Band gap of GaAlAs2 (Cm) as a function of biaxial strain in the (100) plane

At which biaxial strain in the (100) plane does the band gap of GaAlAs2 (Cm) reach 1.621 eV, within 0.020 eV? We answer this with HSE06@PBE calculations in GPAW. Structures come from an earlier relaxation with PBEsol. The calculations can be run at -1.6, -0.8, 0, +0.8 and +1.6 % and at no other settings.

We start at +0.8 % and obtain 1.566 eV. Too low, but one run alone gives no direction. A second run at +1.6 % gives 1.435 eV. The result moved away from the target, and the next run goes the other way, to 0 %. It gives 1.656 eV. The closest result is 1.656 eV for 0 %, which is still outside the tolerance. Its neighbour setting gives a result on the other side of 1.621 eV, so the target lies between 0 % and +0.8 %. A straight line through both results crosses the target at about +0.31 %.